# Exercise: tuning the in-plane stress of HfTa4W2C7 (R3m) through the biaxial strain in the (0001) plane

Problem: at which biaxial strain in the (0001) plane does the in-plane stress of HfTa4W2C7 (R3m) reach -8.681 GPa, within 0.800 GPa? We answer this with calculations using PET-OMat-S in UPET. The calculations are limited to the settings -1.5, -0.75, +0.75 and +1.5 %.

We begin at +1.5 %. The result is 7.906 GPa.

Physics helps here: more stretching needs more tensile stress. The current value is too high. So we move to +0.75 %. Its result is 4.024 GPa.

We draw a straight line through the last two results. It meets the target near -1.70 %. We run at -1.5 %, the closest setting, and get -8.153 GPa.

That is close enough to -8.681 GPa. No further run is needed.